The biaxial strain in the (100) plane at which InTe (I4/mcm) reaches a target density

We look for the biaxial strain in the (100) plane that brings the density of InTe (I4/mcm) to 6.06 g/cm³ within 0.01 g/cm³, using PET-OMat-S in UPET 0.3.1. Runs are possible at -2.4, -1.6, -0.8 and 0 %, and at no other setting.

We begin with −0.8 %. The result is 6.01 g/cm³.

The current result is too low. We use the fact that stretching a crystal usually lowers its density and choose −1.6 % as the next setting. This run gives 6.06 g/cm³. That is close enough to the target 6.06 g/cm³, and the search ends. It takes two runs in total.